### Screening crystals of the WC type by minimum optical phonon frequency

This entry follows a search among 11 crystals of the WC type for a minimum optical phonon frequency of 304.9 cm⁻¹, to within 20.0 cm⁻¹. Each candidate was calculated in turn with PET-MAD-S 1.6 in UPET.

Previous calculations already provide the volume per atom for all candidates. They are collected in the table.

| candidate | volume per atom (Å³) |
|---|---|
| MoC | 10.39 |
| AlRu | 13.91 |
| AgSb | 22.87 |
| TaC | 11.55 |
| AlCu | 13.31 |
| MoN | 10.10 |
| ZrHf | 23.04 |
| NbP | 15.97 |
| CuIr | 13.19 |
| InAg | 20.65 |
| NbN | 10.96 |

Earlier results for crystals of the WC type show that those with a larger volume per atom mostly have a lower minimum optical phonon frequency. This guides the choice of the next candidate.

A first calculation for CuIr yields a minimum optical phonon frequency of 111.5 cm⁻¹.

The value falls short, which points to a crystal with a smaller volume per atom. Next is MoN (10.10 Å³), giving 301.4 cm⁻¹.

So this is the crystal we were after, and no further candidates need checking.